Which of 10 crystals of space group P-3m1 has a maximum zone-centre phonon frequency without LO shift of 144.07 cm⁻¹, within 20.00 cm⁻¹? The maximum zone-centre phonon frequency without LO shift is computed one candidate at a time with PET-OMat-S in UPET.

Earlier calculations give the volume per atom of each candidate:

| candidate | volume per atom (Å³) |
|---|---|
| Ti4BS2N | 12.74 |
| Nb4V2C3 | 13.18 |
| LiIrS2 | 16.10 |
| LiCrTe2 | 23.32 |
| K2PtC2 | 24.59 |
| SrAg2Se2 | 25.32 |
| Zr8Al4CN3 | 16.78 |
| Bi2SbTe3 | 31.98 |
| CuAg3Sn4 | 23.01 |
| Ni3IrSi2 | 11.63 |

The choice uses a trend from earlier results for crystals of space group P-3m1: where the volume per atom is larger, the maximum zone-centre phonon frequency without LO shift is mostly lower.

First candidate K2PtC2, result 1825.91 cm⁻¹. Too high. A larger volume per atom should help, so Bi2SbTe3 (31.98 Å³) comes next and yields 113.00 cm⁻¹. As the value fell short of the target, SrAg2Se2, whose volume per atom is smaller at 25.32 Å³, was calculated next and gave 154.70 cm⁻¹. It matches 144.07 cm⁻¹, which ends the search after three runs.